The goal is a minimum direct gap of 1.451 eV for NaCuO (I4/mmm), with a tolerance of 0.004 eV. We vary the biaxial strain in the (001) plane and calculate each case with LDA in SIESTA. Runs can only be made at -1, 0, +1 and +2 %.

The first run, at 0 %, gives 1.514 eV. We are above the target so far. To learn which way to go, we calculate at −1 % as well, which gives 1.543 eV. Following the straight line through the last two runs leads to about +2.2 %. So the next run is at +2 %, which yields 1.453 eV. The result lies within the tolerance, so no further runs are needed.

The runs described so far are gathered below. Each row is one run, listed in the order in which it was made.

```
strain (%)  minimum direct gap (eV)
0                             1.514
−1                            1.543
2                             1.453
```